A target band gap sought within crystals that contain germanium

The question addressed here is which of 10 crystals that contain germanium reaches a band gap of 2.473 eV, with a tolerance of 0.200 eV. It is answered by calculating the band gap with MS2 in GPAW, candidate by candidate. All structures used here were previously relaxed with r2SCAN.

The mean atomic mass of each candidate is already known and is listed below.

| candidate | mean atomic mass (u) |
|---|---|
| Ga5GePb2 (P3m1) | 104.5 |
| Mg2TiGeO6 (Cc) | 26.5 |
| SiGe (R-3m) | 50.4 |
| TaWSi3Ge (Cm) | 86.9 |
| TiMoSi3Ge (Amm2) | 50.1 |
| ZrSi2GeO8 (C2) | 29.0 |
| Sc2GeSnO7 (Cm) | 35.7 |
| CoNiPt2Ge4 (Pm) | 99.8 |
| Tl2GeSnCl6 (Pm) | 81.3 |
| SiGe7 (R3) | 67.1 |

Among crystals that contain germanium, earlier results indicate that a higher mean atomic mass mostly goes with a smaller band gap. The choice of candidates follows this trend. The initial calculation, for ZrSi2GeO8, returns 5.036 eV. That is too high, so the next candidate has a higher mean atomic mass: SiGe7, at 67.1 u. It gives 0.000 eV. A linear estimate from the two most recent results places the target near a mean atomic mass of 48.4 u. The closest remaining candidate is TiMoSi3Ge (50.1 u), which yields 0.000 eV. With the value too low, Sc2GeSnO7 is chosen next for its lower mean atomic mass of 35.7 u. The calculation returns 3.938 eV. The search ends here without a match. Judging by the results obtained so far and by the rule that guided the search, the crystal sought should have a mean atomic mass between 35.7 u and 50.1 u, yet none of the candidates not yet computed falls within that interval. The closest value found was that of Sc2GeSnO7, at 3.938 eV.